Biaxial strain in the (010) plane needed for a target band gap in PbO (Pmn2_1)

The question is which biaxial strain in the (010) plane brings the band gap of PbO (Pmn2_1) to 1.743 eV, within 0.005 eV. It is answered with rev-vdW-DF2 in VASP. Values are available at -1.6, -0.8, 0, +0.8 and +1.6 %. Other settings have no entries.

We start at 0 %. This gives 1.710 eV.

The result is below the target. A second run at +1.6 % shows the direction. It gives 1.740 eV.

This matches the target of 1.743 eV within the tolerance. The search stops after two runs.